## Which thickness of a film with (110) faces gives CdS (zinc blende) the minimum direct gap we want?

The task is to find the thickness of a film with (110) faces at which CdS (zinc blende) has a minimum direct gap of 2.072 eV, within 0.040 eV. I use PBE in Quantum ESPRESSO for the calculations. Keep in mind that the calculations cover just 4.1, 8.3, 12.4 and 16.5 Å. Values in between were not computed.

At 16.5 Å, the first result is 1.343 eV. Because the first setting was already the last one available in its direction, a value that is too low leaves me with one side to search. I pick 8.3 Å and obtain 1.638 eV. I moved in the right direction but fell short, so the next run is at 4.1 Å, further on. It gives 2.064 eV. That is close enough to 2.072 eV, and the search ends.